The task is to find a crystal with a shear modulus of 116.6 GPa, within 3.0 GPa, among 12 crystals of two elements. Calculations run one by one with PET-OMat-S in UPET 0.3.1. Known volumes per atom from earlier calculations, listed by candidate:

```
candidate    structure  volume per atom (Å³)
Cr7W              P2/m                12.272
MnCo6            P-3m1                10.659
ZrRu3       Cu3Au type                15.549
BaSn2            P-3m1                36.682
Cu3Pt7              C2                14.672
ThAg2           P6/mmm                23.229
MnFe3             C2/m                11.000
MnRu         CsCl type                13.409
Al3Rh             R-3m                15.444
Fe5Ni            P-6m2                10.423
HgPd            P4/mmm                18.104
HfMo2      cubic Laves                18.055
```

Guide for this search: among crystals of two elements, those with a larger volume per atom mostly have a lower shear modulus. This comes from earlier results.

First: BaSn2. Result: 16.4 GPa.

Too low. So the next pick has a smaller volume per atom. ZrRu3, with 15.549 Å³, gives 79.8 GPa.

The result is below the target. MnCo6 has a smaller volume per atom (10.659 Å³) and is tried next. It gives 102.7 GPa.

That is too low. Next comes a crystal with a smaller volume per atom: Fe5Ni, at 10.423 Å³. It gives 116.4 GPa.

Done. Fe5Ni, with 116.4 GPa. Total: four runs.